### Finding the share of Sc replaced by In that gives Sc5AlN6 (P2/m) a chosen volume per atom

At which share of Sc replaced by In does the volume per atom of Sc5AlN6 (P2/m) come to 11.453 Å³, within 0.060 Å³? I answered this with calculations using PBEsol in VASP. Only 0, 40, 60, 80 and 100 % can be used as settings.

A first run at 100 % results in 11.894 Å³. First run: an extreme setting, and the value is too high. There is nothing further out in that direction, so the search moves the other way. 80 % gives 11.694 Å³. A linear estimate from the last two points gives about 56 %, so I chose the nearest available setting, 60 %. This yields 11.495 Å³. This is within the tolerance of the target, so I stopped the search here.